Among 12 crystals of space group P-3m1 that contain oxygen, one with a lattice parameter a of 3.96 Å, within 0.03 Å, was sought. Each candidate was calculated in turn with revTPSS in VASP 6.6.1. Known values of mean atomic mass for the candidates are listed below.

```
candidate  mean atomic mass (u)
As2O3                      39.6
AlGaCu2O4                  36.0
LaScAl2O6                  33.4
LaYAl2O6                   37.8
Sb2O3                      58.3
LaLuAl2O6                  46.4
Bi2O3                      93.2
Mg3TeO2                    38.8
La2O3                      65.2
Mg3SO2                     22.8
Mg3SeO2                    30.6
LaAl2BiO6                  49.8
```

Candidates were chosen using a trend seen in earlier results for crystals of space group P-3m1 that contain oxygen, where a higher mean atomic mass mostly came with a larger lattice parameter a. LaLuAl2O6 was taken as the first candidate. Its lattice parameter a was 3.52 Å. To raise the value, a higher mean atomic mass was needed. La2O3, with a mean atomic mass of 65.2 u, came next and gave 3.94 Å. This crystal met the target of 3.96 Å and was therefore the one sought.